Tuning the electronic permittivity of GeO2 (rutile) by biaxial strain in the (001) plane

Goal: find the biaxial strain in the (001) plane that brings the electronic permittivity of GeO2 (rutile) to 4.500 within 0.004, using PBE+D3(BJ)-ATM calculations in the unnamed plane-wave code. Only the following settings can be run: -1, -0.5, 0, +0.5 and +1 %.

Starting point: +1 %, with a result of 4.562. The first run was at the end of the setting range, and its value was too high. With only one direction left, I moved to +0.5 %, which gave 4.542. A straight line through the last two runs reaches the target at about -0.55 %. The nearest available setting is -0.5 %, which gives 4.502. That meets the target within tolerance. I ended the search after three runs.